Finding a chosen maximum zone-centre phonon frequency without LO shift among crystals that contain gallium

The aim is to find, among 12 crystals that contain gallium, a crystal whose maximum zone-centre phonon frequency without LO shift is 1014.5 cm⁻¹, to within 20.0 cm⁻¹. Candidates are calculated one after the other using SevenNet-0+D3(BJ) in SevenNet 0.13.0.

The bulk modulus of each candidate comes from earlier calculations and is collected in the following table.

| candidate | structure | bulk modulus (GPa) |
|---|---|---|
| ZnGaTlO4 | R3m | 156.4 |
| GaInCu2O4 | Pmma | 143.3 |
| Al2GaB3N6 | Cm | 251.6 |
| Ca3Ga2Cl2O5 | I4/mmm | 82.8 |
| GaInBi2O6 | P-6m2 | 142.9 |
| ScGa2InO6 | Cm | 117.7 |
| Al2GaInS6 | R3 | 88.7 |
| GaIn3TeSe3 | Cm | 28.1 |
| Al3Ga4As7 | P1 | 68.4 |
| Ga8Te3Se3S2 | Cm | 26.6 |
| AlGa4N5 | R3m | 192.8 |
| Li2AlGaO4 | C222_1 | 91.6 |

Earlier results for crystals that contain gallium show that those with a higher bulk modulus mostly have a higher maximum zone-centre phonon frequency without LO shift, which helps guide the choice.

The first candidate is AlGa4N5, and its maximum zone-centre phonon frequency without LO shift comes out as 739.2 cm⁻¹. That is too low, so the next candidate has a higher bulk modulus: Al2GaB3N6, with 251.6 GPa. It gives 1020.2 cm⁻¹. The result falls within the tolerance, so this crystal is the answer and no more candidates need checking.